Among 11 crystals of 5 elements, one with a formation energy of -0.18 eV/atom, within 0.03 eV/atom, is sought. Candidates are calculated one at a time with PBE+D3(BJ) in VASP 6.6.1.

For each candidate the mean nearest-neighbour distance is known from earlier calculations and appears in the following table.

```
candidate,mean nearest-neighbour distance (Å)
AlGaInSe2S (Cm),2.43
Hf2Sn2Te3Se2S3 (Pm),2.65
AlGaAu2Se3S (P3m1),2.54
ZrTaNbPtS8 (P2/m),2.45
KYTaInO6 (P4mm),2.13
Bi3Sb3Te6SeS2 (Cm),2.97
BiSb3Te2Se2S2 (Cm),2.81
HfPt2TeSe2S3 (Cm),2.47
ReMoTeSeS2 (Pm),2.46
Al3GaIn4Se5S3 (Pm),2.46
Bi2Sb6Te6Se5S (Pm),2.92
```

Earlier results for crystals of 5 elements show that those with a larger mean nearest-neighbour distance mostly have a higher formation energy. The choice of candidate follows this rule.

First, ReMoTeSeS2 is calculated, giving -0.45 eV/atom. The result is too low, which points to a larger mean nearest-neighbour distance. The next candidate is therefore AlGaAu2Se3S, with a mean nearest-neighbour distance of 2.54 Å, and it gives -0.19 eV/atom. This is the crystal in question, and no further candidates need be examined.